Looking among 11 crystals of space group P4/mmm for a density of 7.016 g/cm³ within 0.300 g/cm³. Density is calculated for one candidate at a time, with PBE in GPAW 26.7.0. Mean atomic mass, already known, for each candidate:

```
candidate  mean atomic mass (u)
BaAl2SnO6                 40.60
La2MnAlO6                 45.57
Zn4Sb2S                   76.73
Mn2ZnPd                   70.42
BaHf2SnO6                 70.90
RuMo                      98.51
NaSnBr2Cl                 67.39
AgIr2W                   169.04
GaCu6Pt                   80.76
KLiBr2                    51.46
Ba3ZnP2O                  79.33
```

For crystals of space group P4/mmm, earlier results link a higher mean atomic mass mostly to a higher density, which guides the next choice.

Start with NaSnBr2Cl. Its density is 2.972 g/cm³. The value lies below the target, and a candidate with a higher mean atomic mass is taken: RuMo (98.51 u), which gives 11.069 g/cm³. By a straight line through the last two points, the target lies near 82.93 u in mean atomic mass. GaCu6Pt (80.76 u) is nearest and gives 10.366 g/cm³. The result is too high, so Mn2ZnPd follows, its mean atomic mass lower at 70.42 u. Result 7.970 g/cm³. For the wanted crystal, the search rule and the results so far give a mean atomic mass between 67.39 u and 70.42 u. All untried candidates lie outside this range, so the search ends without a match. Mn2ZnPd came closest, at 7.970 g/cm³.